Biaxial strain in the (0001) plane as a control on the mean nearest-neighbour distance of KCd4P3 (R-3m)

This search targets a mean nearest-neighbour distance of 2.672 Å, within 0.003 Å, for KCd4P3 (R-3m). The variable is the biaxial strain in the (0001) plane, and PET-OMAD-S calculations in UPET supply each value. We restrict the runs to -3, -1.5, 0, +1.5 and +3 %, and no intermediate settings are computed.

The search starts at +3 %, where the result is 2.692 Å. The value so far is too high. Since stretching a crystal usually moves its atoms apart, the search moves to +1.5 %, which gives 2.684 Å.

The last step helps but does not reach the target. Moving on to 0 % yields 2.673 Å. The value now falls within the tolerance, which ends the search after three runs.